The question was at which share of S replaced by Te the density of Cs2HgS2 (Pbam) reaches 4.79 g/cm³, within 0.01 g/cm³. We answered it with PET-MAD-S 1.6 calculations in UPET. The possible settings were 0, 25, 50, 75 and 100 %, and runs were restricted to these.

The search began at 100 %. The result was 4.88 g/cm³. After the first run at the end of the range gave too high a value, the only settings left were on one side of it. We ran 50 % next. The result was 4.85 g/cm³.

This moved toward the target without reaching it, so we continued to 25 %. The result was 4.78 g/cm³. This was close enough to 4.79 g/cm³, which ended the search after three runs.